Which of 14 crystals of space group P4mm has a density of 8.0 g/cm³, within 0.2 g/cm³? The density is calculated with LDA in VASP, one candidate at a time. The table below gives the mean atomic mass of each candidate, known in advance.

| candidate | mean atomic mass (u) |
|---|---|
| Al3NiRhRu | 57.3 |
| BaCaCl2F2 | 47.7 |
| Ti2NbAl10W3 | 63.1 |
| CaTiO3 | 27.2 |
| Na2Ag2TeSe | 78.0 |
| Ti2V2SiGe | 49.7 |
| Mn2Al2SnPb | 81.6 |
| WTeO6 | 50.9 |
| BaSrPb2O6 | 73.5 |
| BaTiO3 | 46.6 |
| Ni2PdSi3 | 51.3 |
| SrTiO3 | 36.7 |
| MgTiO3 | 24.0 |
| TaAlCoRu | 92.0 |

Among crystals of space group P4mm, a higher mean atomic mass mostly goes with a higher density, according to earlier results. The search uses this as a guide. BaCaCl2F2 is calculated first. The result is 4.2 g/cm³. The result is below the target. A crystal with a higher mean atomic mass is next, Mn2Al2SnPb at 81.6 u, and it gives 8.1 g/cm³. That matches the target of 8.0 g/cm³, so this is the crystal sought. The search stops here.